Which of 15 crystals that contain aluminium has an effective hole mass of 0.79 mₑ, within 0.02 mₑ? We calculate the effective hole mass one candidate at a time with r2SCAN+D3(BJ) in VASP 6.6.1. The table lists the band gap for each candidate, taken from earlier calculations.

```
candidate	structure	band gap (eV)
AlGaIn2Te4	P3m1	0.84
AlGa2In3Se3S3	Cm	1.27
GaAlSb2	Cm	0.76
AlB4As2N3	Cm	0.94
AlSbAs2	Pmn2_1	0.86
AlN	wurtzite	5.02
AlB4P2N3	Cm	1.06
CdAl2O4	spinel	3.45
Al2SeS	R3m	1.64
AlInP2	P-4m2	1.89
Al5InP6	C222	1.92
Al8Sb4As3P	I-4m2	1.01
AlBAsN	P-6m2	0.85
Al8Te3Se3S2	Pm	1.26
GaAlP2	Cm	1.98
```

Earlier results for crystals that contain aluminium show that those with a larger band gap mostly have a larger effective hole mass. This guides the choice of candidates.

The first candidate is AlSbAs2, and its effective hole mass comes out as 0.43 mₑ. The result falls short of the target. We move to a larger band gap and take CdAl2O4 (3.45 eV), which yields 0.79 mₑ. With this, the crystal that was looked for is found.